We look for the strain along [0001] under uniaxial stress that brings the mean nearest-neighbour distance of Se (P3_121) to 2.4406 Å, allowing a deviation of 0.0009 Å. The runs are PBE+D3(BJ) calculations carried out in Quantum ESPRESSO. Calculations are available only at -1, 0, +1 and +2 %, so the answer has to be chosen from among these settings.

The first run, at -1 %, gives 2.4378 Å.

We know that stretching a crystal usually moves its atoms apart. With the value so far too low, this tells us to continue with 0 %, and that run yields 2.4425 Å.

The target of 2.4406 Å lies between the results for -1 % and 0 %, which are neighbouring settings, yet neither result is within the tolerance. The closer of the two is 0 %, with 2.4425 Å, and a straight line between the two results reaches the target at about -0.4 %.